For In2SbAs (P-4m2), the mean nearest-neighbour distance depends on the biaxial strain in the (001) plane. Runs with PET-OMAD-S in UPET find the biaxial strain in the (001) plane that gives 2.7128 Å, within 0.0020 Å. The choice of setting is limited to 0, +1, +2 and +3 %.

Run 1 is at +3 %. It gives 2.7247 Å. The value so far is too high. Since stretching a crystal usually moves its atoms apart, the next setting is +2 %. It gives 2.7175 Å.

The last two runs define a straight line. It meets the target near +1.3 %. The closest setting is +1 %, which gives 2.7098 Å. Between +1 % and +2 % there is no further setting. The target 2.7128 Å lies between their results. Neither is within the tolerance. We report +1 % as the closest, with 2.7098 Å. A straight line through the two results gives about +1.4 %.

All runs described above are given below, in order.

```
strain (%)  mean nearest-neighbour distance (Å)
3                                        2.7247
2                                        2.7175
1                                        2.7098
```